Aim: find the shear strain between [110] and [001] at which Mg4TiSnO8 (F-43m) has a minimum direct gap of 3.547 eV, within 0.009 eV. Method: r2SCAN, run in VASP 6.6.1. The choice is restricted to 0, +1.5, +3 and +4.5 %.

The search begins at 0 %, which gives 3.721 eV. The first run used the setting at one end of the range, and its value was too high. Only settings on one side remain, so +1.5 % is next. It gives 3.670 eV. The last two runs, joined by a straight line, point to about +5.1 %. The run is made at +4.5 %, the nearest setting, and gives 3.543 eV. This is close enough, and the search ends.